The task is to find the biaxial strain in the (0001) plane at which the minimum direct gap of SrGaSnH (P3m1) reaches 0.36 eV, within 0.02 eV. We answer it with PBE+D3(BJ) calculations in CP2K. Calculations are available only at -0.8, 0, +0.8 and +1.6 %, so the answer has to be chosen from among these settings.

The first run, at +1.6 %, gives 0.32 eV.

We started at one end of the available settings, and the value there is too low. Only the settings on the opposite side can help, so the next run uses 0 % and yields 0.54 eV.

The results at 0 % and +1.6 % lie on either side of the target. A run at +0.8 %, between these settings, gives 0.43 eV.

Since no further setting lies between +0.8 % and +1.6 %, and neither of their results is within the tolerance of the target, no setting satisfies the condition. The closest is +1.6 %, which gives 0.32 eV. Linear interpolation between the two results suggests that 0.36 eV would be met at about +1.31 %.

The following table gathers the runs from the steps above, kept in the sequence in which they were made.

```
strain (%)  minimum direct gap (eV)
1.6                            0.32
0                              0.54
0.8                            0.43
```